Finding the share of S replaced by Se that gives S (P4/mmm) a chosen mean nearest-neighbour distance

My aim was to find the share of S replaced by Se for which the mean nearest-neighbour distance of S (P4/mmm) comes to 2.586 Å with an accuracy of 0.010 Å. I did this with PET-OMat-S in UPET. I could only run the calculations at 0, 37.5, 50, 87.5 and 100 %.

The first calculation was at 87.5 %, and the result was 2.755 Å. Since the result was too high and a single run did not show the direction, I ran a second calculation at 50 %, which gave 2.679 Å. A linear estimate from the last two runs put the target at about 4 %. I could not use that value exactly, so I ran 0 % instead and obtained 2.582 Å. The result is within the tolerance, which ended the search after three runs.